Screening crystals that contain bromine by formation energy

Which of these 12 crystals that contain bromine has a formation energy of -0.694 eV/atom, within 0.050 eV/atom? We find out by running rev-vdW-DF2 in Quantum ESPRESSO 7.5 on one candidate at a time.

Earlier calculations tell us the volume per atom of all the candidates. Let us write them down.

```
candidate         volume per atom (Å³)
InAuBrCl (Amm2)                  25.09
GePbI2Br2 (R-3m)                 35.59
HfBr4 (P2/c)                     32.23
WAsBr (P-6m2)                    19.92
InAgBrCl (Amm2)                  28.10
PBr3 (P6_3)                      32.87
InCuBrCl (Amm2)                  25.01
PdBrCl (P3m1)                    22.49
Cu2PBr (P-6m2)                   20.49
CdPbBr4 (P2/m)                   32.36
W4PBr (P4mm)                     17.62
PbBr2 (R-3m)                     35.84
```

If we look at earlier results for crystals that contain bromine, a larger volume per atom mostly comes with a lower formation energy. We choose the next candidate with that in mind.

The first candidate is CdPbBr4, which gives -1.097 eV/atom.

The result is below the target, so we go for a smaller volume per atom. With InAgBrCl, at 28.10 Å³, we get -0.674 eV/atom.

So this is the crystal we are looking for, and we stop after two runs.